# A chosen bulk modulus for InN (wurtzite), reached by varying the share of In replaced by Al

We look for the share of In replaced by Al that brings the bulk modulus of InN (wurtzite) to 167.6 GPa (tolerance 4.0 GPa), calculating with PBE in the unnamed code. Calculations can be done at 0, 16.7, 66.7, 83.3 and 100 % and at no other setting.

At 0 %, the result is 121.8 GPa.

We started at the end of the range, and the result came out too low. That leaves settings on one side only. Next is 66.7 %, which gives 168.1 GPa.

This meets the target, and we stop.